Crystals that contain scandium: picking a crystal with the desired longitudinal speed of sound

Among 8 crystals that contain scandium, I looked for one with a longitudinal speed of sound of 9.877 km/s to within 0.100 km/s, running PBE in SIESTA on one candidate after the other. Every candidate has a known mean atomic mass, shown in the following table.

\begin{tabular}{lr}
\hline
candidate & mean atomic mass (u) \\
\hline
ScN (NiAs type) & 29 \\
Sc3GeSn (Pm-3m) & 65 \\
Sc3TlC (Pm-3m) & 70 \\
ScCrMo2 (P2/m) & 72 \\
ScInO3 (R3c) & 42 \\
Sc3AlN4 (Cmmm) & 27 \\
Sc3SnN (Pm-3m) & 54 \\
ScIn3O6 (R3) & 49 \\
\hline
\end{tabular}

The choice follows a trend seen in earlier results for crystals that contain scandium: those with a higher mean atomic mass mostly have a lower longitudinal speed of sound. The first candidate is Sc3TlC, with a longitudinal speed of sound of 5.827 km/s. The last result lies below the target. Going to a lower mean atomic mass, the choice is Sc3AlN4 with 27 u, giving 9.817 km/s. That result is within the tolerance of the target, so this is the crystal the search was after.